Selecting among crystals of space group P1 by volume per atom

Among 10 crystals of space group P1, one with a volume per atom of 15.7 Å³, within 0.7 Å³, is sought. Calculations use PBE in VASP, one candidate per run. The table gives the known mean atomic mass of every candidate.

```
candidate,mean atomic mass (u)
HgPtSeF3,88.61
NaH6,4.15
BeCdO2,38.36
LiBe2,8.32
Tm3BF,107.32
InSb,118.29
MoSi7,36.57
SnF,68.85
Zn4Ag4SiSnTe6Se4,96.06
Pt9Rh7,154.76
```

Earlier results for crystals of space group P1 mostly pair a higher mean atomic mass with a larger volume per atom. The next candidate is chosen on that basis.

1. The search starts with SnF: volume per atom is 21.4 Å³.
2. The result is above target. Next is MoSi7, with a lower mean atomic mass of 36.57 u, giving 15.6 Å³.

The target is met within the tolerance, and this crystal ends the search.